Problem: at which biaxial strain in the (10-10) plane does the density of GaInSb2 (P3m1) reach 5.56 g/cm³, to within 0.01 g/cm³? We answer this with MACE-MPA-0 calculations in MACE 0.3.16. Keep in mind that calculations are available only at -3.6, -2.4, -1.2 and 0 %, so the answer has to be one of these settings.

At -3.6 %, the first calculation yields 5.64 g/cm³.
So far the result is too high. Recall that stretching a crystal usually lowers its density. Following that, we try -2.4 % next and obtain 5.56 g/cm³.
This meets the target of 5.56 g/cm³ within the tolerance, so no further runs are needed.